This section asks which of 12 crystals that contain mercury reaches a mean nearest-neighbour distance of 2.747 Å, to within 0.020 Å. Candidates are calculated one by one with PBE in VASP. Each candidate's mean atomic mass is already available. The values are given below.

```
candidate      structure  mean atomic mass (u)
Hg4Te3S             Cmmm                152.15
Hg6SeS5             P3m1                120.23
LiNdHg2          Heusler                138.09
Mg5ZnHg2Se4S4         P1                 64.51
MgTi2Hg3Se8           C2                 96.68
Zn7HgSe8              Pm                 80.63
MgHg2SeS2           P3m1                 94.76
CdHg3Sb4S8Cl4         Pm                 79.97
Zn2Cd2HgTe5           Cm                119.42
Hg2PCl               R3m                116.90
SrHgPCl             Pmm2                 88.66
Mg5Hg3Se4S4          R3m                 72.96
```

Within crystals that contain mercury, earlier results show a trend. Those whose mean atomic mass is higher mostly have a mean nearest-neighbour distance that is larger. This trend guides which candidate is taken next. The search starts with MgHg2SeS2, which gives 2.566 Å. Since the result is too low, Zn2Cd2HgTe5 is chosen next for its higher mean atomic mass of 119.42 u. It yields 2.746 Å. This value is within the tolerance. The search thus ends after two runs with this crystal.